### Target mean nearest-neighbour distance for Ni3PtSi3Ge (Pm): search over biaxial strain in the (001) plane

Calculations with PBE in GPAW 26.7.0 are used to determine the biaxial strain in the (001) plane at which the mean nearest-neighbour distance of Ni3PtSi3Ge (Pm) equals 2.340 Å, within 0.001 Å. Calculations are available only at the following settings: -0.8, 0, +0.8 and +1.6 %.

Starting at +0.8 %, the calculation returns 2.347 Å. It is known that stretching a crystal usually moves its atoms apart. As the value was too high, the search moved to -0.8 %, and the result was 2.340 Å. This lies within the tolerance of the target value, and the search ends here.